A step-by-step search among crystals of space group C2/m that contain oxygen for a target minimum direct gap

Our task is to find a crystal. It should have a minimum direct gap of 4.13 eV, within 0.10 eV. The candidates are 9 crystals of space group C2/m that contain oxygen, and we calculate them one by one with HSEsol in the unnamed plane-wave code. Before these calculations, the structures were relaxed. The method used for that step was PBE.

We already know the mean atomic mass of each candidate. They are shown in the table below.

```
candidate  mean atomic mass (u)
ZnSiO3                    28.29
NbAlO4                    30.65
ZnGeO3                    37.20
Ga2O3                     37.49
ZnSnO3                    46.42
TiO2                      26.62
In2O3                     55.53
ZrTiZn2O6                 36.58
Al2O3                     20.39
```

Earlier results for crystals of space group C2/m that contain oxygen show a trend. Those with a higher mean atomic mass mostly have a smaller minimum direct gap. We use this to guide our choice.

The first candidate is In2O3. Its minimum direct gap comes out as 2.17 eV. The result is below what we want. We turn to Ga2O3, which has a lower mean atomic mass of 37.49 u. Its calculation gives 3.70 eV. A straight line through the last two results puts the target at a mean atomic mass of about 32.42 u. Of the remaining candidates, NbAlO4 comes nearest (30.65 u), and it gives 5.28 eV. By a straight line through the last two points, the target lies near 35.63 u in mean atomic mass. ZrTiZn2O6 (36.58 u) is nearest and gives 4.10 eV. This crystal fits. The search is over.